Task: pick out, from 11 crystals that contain lithium, one with a formation energy of -1.02 eV/atom (within 0.09 eV/atom). The formation energy comes from PBEsol runs in the unnamed code, one crystal per run.

The mean atomic mass of each candidate is known in advance. Here it is.

```
candidate    structure  mean atomic mass (u)
LiNbO3             R3c                    30
LiNbS3             R3c                    39
Na3LiC2O6        P-6m2                    16
Li6SiSn2F18         P3                    24
Li9SbAs2          Immm                    28
Li2SiF6           P321                    17
LiScRhSb         F-43m                    69
Li2InSbSe4       I-4m2                    71
LiYbRhSb         F-43m                   101
LiYRhSb          F-43m                    80
NaLi3C2O6        P-3m1                    14
```

Earlier results for crystals that contain lithium show a pattern. Those with a higher mean atomic mass mostly have a higher formation energy. This guides our choice. Our first choice is LiYRhSb. The calculation gives -0.87 eV/atom. A lower mean atomic mass should bring the value down. So we try Li2InSbSe4, at 71 u. The result is -0.71 eV/atom. Against the rule of thumb, Li2InSbSe4 takes us further from the target. The mean atomic mass is clearly not the only factor. We keep going. A lower mean atomic mass should bring the value down. So we try LiScRhSb, at 69 u. The result is -0.89 eV/atom. Too high. The next candidate should have a lower mean atomic mass. We take LiNbS3 (39 u), which gives -0.97 eV/atom. That matches -1.02 eV/atom. The search ends after four runs.